The task is to find, among 8 crystals of space group C2/m that contain oxygen, one with a band gap of 5.138 eV, within 0.100 eV. Candidates are calculated one by one with rSCAN in GPAW. These calculations start from structures already relaxed with PBE. For guidance, here is the known mean atomic mass of each candidate:

| candidate | mean atomic mass (u) |
|---|---|
| ZnSiO3 | 28.3 |
| Ta2O5 | 63.1 |
| MgSiO3 | 20.1 |
| Nb2O5 | 38.0 |
| Li2CO3 | 12.3 |
| Na2CO3 | 17.7 |
| V2Zn2O7 | 31.3 |
| Ga2O3 | 37.5 |

Earlier results for crystals of space group C2/m that contain oxygen show that a higher mean atomic mass mostly goes with a smaller band gap. This guides the choice among these candidates.

For the first candidate, ZnSiO3, the band gap is 3.261 eV. Since the result is too low, the next choice is Na2CO3, with a lower mean atomic mass of 17.7 u. The calculation gives 4.479 eV. Too low. Next comes Li2CO3, whose mean atomic mass is lower at 12.3 u. Its result is 5.119 eV. This crystal meets the target. No further candidates are needed.